The search ran over 13 films with (10-10) faces, looking for a surface energy of 2.38 J/m² within 0.09 J/m². Candidates were calculated one after another with r2SCAN in VASP. From earlier calculations we already had the mean nearest-neighbour distance of each candidate, listed below.

| candidate | crystal structure | film | mean nearest-neighbour distance (Å) |
|---|---|---|---|
| NbN(10-10) | NiAs type | 7.7 Å | 2.157 |
| MgGaAu2(10-10) | P6_3/mmc | 3.8 Å | 2.673 |
| PtTe(10-10) | NiAs type | 14.6 Å | 2.783 |
| ZrV2N3(10-10) | P-3m1 | 5.2 Å | 1.903 |
| CsICl2(10-10) | R-3m | 3.6 Å | 2.753 |
| PtSn(10-10) | NiAs type | 14.3 Å | 2.714 |
| GaAs(10-10) | wurtzite | 6.9 Å | 2.402 |
| WB2(10-10) | P6_3/mmc | 10.1 Å | 1.902 |
| Sc2CO(10-10) | R-3m | 4.6 Å | 2.072 |
| Pt2Si(10-10) | P-62m | 5.6 Å | 2.370 |
| BeS(10-10) | wurtzite | 14.8 Å | 2.067 |
| AlN(10-10) | wurtzite | 10.8 Å | 1.834 |
| ZnO(10-10) | wurtzite | 5.7 Å | 1.877 |

Earlier work on films with (10-10) faces had shown that a larger mean nearest-neighbour distance mostly meant a lower surface energy, so we chose accordingly. The search began with PtSn(10-10), at 1.02 J/m². The value was too low. Next came NbN(10-10), a crystal with a smaller mean nearest-neighbour distance (2.157 Å), and it gave 2.39 J/m². This was the crystal we wanted, so we stopped there.